Here is the search for a shear modulus of 23 GPa, within 3 GPa, among 13 crystals of space group P4mm. The shear modulus was calculated for one candidate at a time, with PET-OMAD-S in UPET. The candidates' mean nearest-neighbour distances, from calculations done earlier, are set out in this table:

```
candidate,mean nearest-neighbour distance (Å)
Hf2Si2PI,2.6491
Cu2Ag2TeSe,2.6626
Hf2Si2PBr,2.6454
Al7Cu3Ir2Ru2,2.5455
BaScAg2Sb4,2.9775
Hf2Si2PCl,2.6024
Ca6As2Br3Cl3,2.8460
KNaAl2Ge2,2.8086
Al3NiRhRu,2.5265
CrReO6,1.7360
Ti3Ta2Al11,2.7479
Ti2ZnN2,1.9677
TaVSi2As2,2.5479
```

For crystals of space group P4mm, previous results suggest that where the mean nearest-neighbour distance is larger, the shear modulus is mostly lower. I let that guide the search.

The first candidate was Hf2Si2PCl, with a shear modulus of 82 GPa. Since the result is above the target, I picked BaScAg2Sb4, whose mean nearest-neighbour distance is larger, at 2.9775 Å. It came out at 22 GPa. This crystal fits the target, so no further candidates needed checking.